The question in this section is which of 10 crystals of space group F-43m that contain fluorine has a shear modulus of 6.0 GPa, to within 0.5 GPa. The shear modulus was calculated one candidate at a time with PET-MAD-S 1.6 in UPET 0.3.1. The formation energy of each candidate is already known from earlier calculations and is listed in the table below.

```
candidate   formation energy (eV/atom)
CsKPdF6                        -2.3426
LiTlGeF6                       -2.6689
CsRbInAgF6                     -2.6430
RbKAlAgF6                      -3.0794
NaInGeF6                       -2.6243
TlAgGeF6                       -2.2535
KAgSnF6                        -2.4919
KNaGeF6                        -2.9725
CsNaGeF6                       -2.9403
NaTlGeF6                       -2.6957
```

The choice of candidates was guided by earlier results for crystals of space group F-43m that contain fluorine, in which a higher formation energy is mostly accompanied by a lower shear modulus. I began with KAgSnF6, which gives 9.4 GPa. The value is above the target, so the next candidate has a higher formation energy. This is CsKPdF6 (-2.3426 eV/atom), which gives 5.8 GPa. As this falls within the tolerance, this crystal is the one sought, and no further crystals were examined.